### A search among crystals that contain germanium for a given minimum direct gap

Which of 14 crystals that contain germanium has a minimum direct gap of 2.19 eV, within 0.20 eV? The minimum direct gap is calculated with LDA in Quantum ESPRESSO, one candidate at a time. Prior to these calculations, the structures were relaxed with r2SCAN.

Each candidate is listed below with its mean atomic mass, which is already known.

| candidate | structure | mean atomic mass (u) |
|---|---|---|
| Hf2SiGeO8 | I-4m2 | 48.8 |
| SrGe2O5 | P-1 | 39.1 |
| ZnGeP2 | I-42d | 50.0 |
| Ge2TeSe | Cm | 88.0 |
| Hf2SiGeO8 | I-4 | 48.8 |
| GeO2 | I-42d | 34.9 |
| Si2GeC3 | P6_3mc | 27.5 |
| BaGe2O5 | P-1 | 45.3 |
| CsGeI2Br | P4/mmm | 107.8 |
| Ge2Sb2Se5 | Cm | 87.1 |
| Hf3Ge3N8 | P-6 | 61.8 |
| Si3GeO8 | C2 | 23.7 |
| Ti4NiPt3Ge4 | R3m | 93.8 |
| Ti2SiGeO8 | I-4m2 | 27.0 |

Earlier results for crystals that contain germanium show that a higher mean atomic mass mostly comes with a smaller minimum direct gap. This trend guides the choice of candidates.

First, ZnGeP2 is calculated. Its minimum direct gap is 1.22 eV. Too low. Moving to a lower mean atomic mass, the next candidate is GeO2 (34.9 u), with a result of 3.99 eV. From a straight line through the last two results, the target corresponds to a mean atomic mass of about 44.7 u. The nearest candidate left is BaGe2O5, with 45.3 u. It gives 2.32 eV. This matches the target within the tolerance, so this crystal is the one sought.